We look for the pressure that brings the lattice parameter c of BaTiO3 (R3m) to 7.00 Å, allowing a tolerance of 0.01 Å. The calculations use PW91 in SIESTA. Calculations are available only at 0, 2.5, 5 and 7.5 GPa, so the answer has to be one of these settings.

Starting at 0 GPa, we find 7.06 Å. 2.5 GPa is the next choice: the value is too high, and pressure usually shortens the lattice parameters. It yields 7.00 Å. This is within the tolerance, so the search ends here.